We look for the biaxial strain in the (0001) plane that brings the mean nearest-neighbour distance of ZnSiN2 (P3m1) to 1.7767 Å, to within 0.0010 Å, with PBEsol calculations run in Quantum ESPRESSO. No setting other than -2, -1, 0, +1 and +2 % can be run.

At 0 %, the first result is 1.7791 Å. The current result is too high. Because stretching a crystal usually moves its atoms apart, the step goes to -1 %. It gives 1.7726 Å. The search ends without a match. -1 % and 0 % are adjacent settings whose results bracket 1.7767 Å, but neither is within the tolerance. Closest: 0 %, giving 1.7791 Å. A straight line between the two reaches the target near -0.4 %.